We determine the pressure at which the lattice parameter a of Na2NbNO6 (R32) reaches 5.4420 Å within 0.0200 Å, using PBEsol calculations in VASP. We considered exclusively the values 0, 2.5, 5, 7.5 and 10 GPa.

We start at 0 GPa and obtain 5.5705 Å.

The value so far is too high. Since pressure usually shortens the lattice parameters, the next run uses 2.5 GPa and gives 5.4374 Å.

This lies within the tolerance of the target, so the search ends after two runs.